**Screening crystals that contain ruthenium for a target degree of spin polarisation near the Fermi level**

The goal was to identify which of 10 crystals that contain ruthenium has a degree of spin polarisation near the Fermi level of 29.23 % to within 3.00 %. For this purpose, the degree of spin polarisation near the Fermi level was calculated with r2SCAN+rVV10 in VASP, one candidate after another. Structural relaxation had been carried out separately with PBEsol before the properties were computed.

The mean atomic mass of each candidate is already known and is listed in the following table.

| candidate | structure | mean atomic mass (u) |
|---|---|---|
| CoRuSiGe | Pmn2_1 | 65 |
| La2AlRuO6 | P4/mmm | 50 |
| LaScRuBiO6 | R3 | 59 |
| SrRu2PbO6 | I-42m | 59 |
| Co2Rh2Ru | I4/mmm | 85 |
| CoCuPtRu | P4mm | 105 |
| Sr2NbRuO6 | C2/m | 47 |
| Ba2NbRuO6 | P4/mmm | 56 |
| Ca2TiRuO6 | P4/mmm | 33 |
| Sr2TaRuO6 | C2/m | 55 |

Earlier results for crystals that contain ruthenium show that those with a higher mean atomic mass mostly have a lower degree of spin polarisation near the Fermi level, and this trend guided the choice among the candidates. For the first candidate, CoCuPtRu, we obtain a degree of spin polarisation near the Fermi level of 15.14 %. This is below the target, so we turned to a crystal with a lower mean atomic mass, namely CoRuSiGe (65 u), which gives 49.33 %. A straight line through the last two results puts the target at a mean atomic mass of about 89 u. Of those left, Co2Rh2Ru comes nearest (85 u), and it gives 30.89 %. This candidate is accordingly the crystal in question, which brought the search to an end.